### Electron affinity of BeTe (zinc blende) as a function of thickness of a film with (110) faces

Target: an electron affinity of 3.625 eV (within 0.030 eV) for BeTe (zinc blende). The thickness of a film with (110) faces is varied and each setting is calculated with PBE in GPAW. Structures used here come from an earlier relaxation with PBEsol. The entries for this crystal cover 5.9, 9.9, 13.9 and 17.8 Å and no other settings.

Starting at 13.9 Å, the run gives 3.708 eV. Above target, direction unknown: a run at 9.9 Å gives 3.721 eV.

Wrong direction: the next run is at 17.8 Å, on the other side, giving 3.620 eV. This satisfies the tolerance. No more settings are tried.